The pressure at which YTaO4 (P-4m2) attains a prescribed volume per atom

Calculations with PBEsol, carried out in VASP, are used to find the pressure at which YTaO4 (P-4m2) has a volume per atom of 10.86 Å³, to within 0.03 Å³. At settings other than 0, 2.5, 5, 7.5 and 10 GPa, no runs could be done.

The first run, at 0 GPa, gives 11.24 Å³. The current result is too high, and pressure lowers the volume per atom. This fixes the side on which the next setting is chosen. At 5 GPa the calculation gives 10.97 Å³.

By a linear estimate based on the last two runs, the target lies at about 7.0 GPa. The next run is therefore at 7.5 GPa, with the result 10.84 Å³. The deviation from the target is now within the tolerance, and the search is concluded.